For Ba2CuO2F (R-3m), the band gap depends on the biaxial strain in the (0001) plane. Using HSE06 in the unnamed plane-wave code, we search for the biaxial strain in the (0001) plane that gives 3.709 eV, within 0.010 eV. Before the calculations, each structure was relaxed using r2SCAN. Consider only -1, 0, +1 and +2 %, since runs at any other setting are not possible here.

A first calculation at 0 % gives 3.849 eV. The value is above the target, and a single point gives no direction. We therefore try +2 %, which gives 3.708 eV. This lies within the tolerance, and the search ends.